**Searching crystals that contain gallium for the desired band gap**

Which of 10 crystals that contain gallium has a band gap of 3.41 eV, within 0.10 eV? The candidates were calculated one at a time with B3LYP in the unnamed plane-wave code to answer this. Before these calculations, all structures were relaxed with r2SCAN.

Known values of the mean atomic mass for all candidates are collected in the following table.

```
candidate     structure  mean atomic mass (u)
LiGaSeS      I2_12_12_1                 46.92
Al3Ga2AsP4          R3m                 41.92
Ga7Sb2As2P3         R3m                 69.60
LiGaS2            I-42d                 35.20
AgGaS2             P3m1                 60.43
Ga2In2SbAs3         R3m                 89.45
AlGa2In2P5           Cm                 55.09
Ga2In2As3P          R3m                 78.10
LiGaSe2           I-42d                 58.65
GaAgO2             P3m1                 52.40
```

Since earlier results for crystals that contain gallium mostly pair a higher mean atomic mass with a smaller band gap, candidates were chosen with this in mind.

Ga7Sb2As2P3 is taken first, and its band gap comes to 0.51 eV.

To raise the value, the search moves to a lower mean atomic mass and takes LiGaS2 (35.20 u), which gives 4.51 eV.

A linear estimate based on the last two results suggests a mean atomic mass of about 44.66 u. The nearest remaining candidate is LiGaSeS, at 46.92 u, with a result of 3.97 eV.

Drawing a straight line through the last two points gives a mean atomic mass of roughly 59.07 u for the target, and the nearest remaining candidate, LiGaSe2 (58.65 u), yields 3.46 eV.

This crystal meets the target within the tolerance and ends the search.